Using VASP with PBE, I went through 9 zirconium-doped crystals that contain oxygen one at a time to find one with a change in volume per atom of 2.22 %, within 0.09 %. For each candidate, the distance to the site's neighbours from earlier calculations is as follows.

```
candidate  crystal structure                      defect  mean distance to neighbours (Å)
TaSbO5                    Pm  Zr-doped, cell of 28 atoms                           2.0922
HfO2                P4_2/nmc  Zr-doped, cell of 24 atoms                           2.0815
HfGeO4                I4_1/a  Zr-doped, cell of 24 atoms                           2.2198
Ta2O5                   Cmmm  Zr-doped, cell of 28 atoms                           2.0999
La2O3                   Ia-3  Zr-doped, cell of 40 atoms                           2.1660
CaSc2SnO6                 R3  Zr-doped, cell of 40 atoms                           2.1335
LaYAl2O6                 R32  Zr-doped, cell of 40 atoms                           2.1971
LaVO4               I4_1/amd  Zr-doped, cell of 36 atoms                           1.9623
ScAl3O6                   R3  Zr-doped, cell of 40 atoms                           2.1682
```

Earlier results for zirconium-doped crystals that contain oxygen show that those with a larger distance to the site's neighbours mostly have a smaller change in volume per atom. That guides which candidate to try.

I started with Zr-doped HfGeO4, which gives a change in volume per atom of 0.48 %.

Too low. Going to a smaller distance to the site's neighbours, I picked Zr-doped CaSc2SnO6 (2.1335 Å), which gives 1.17 %.

The result is below the target, so the next candidate should have a smaller distance to the site's neighbours. Zr-doped HfO2 has 2.0815 Å and comes out at 0.36 %.

Against the rule of thumb, Zr-doped HfO2 moved away from the target. Distance to the site's neighbours is a guide, not the whole story. With the result too low, the next choice is Zr-doped LaVO4, which has a smaller distance to the site's neighbours (1.9623 Å). The calculation gives 2.20 %.

That matches the target of 2.22 %, and the search is done after four runs.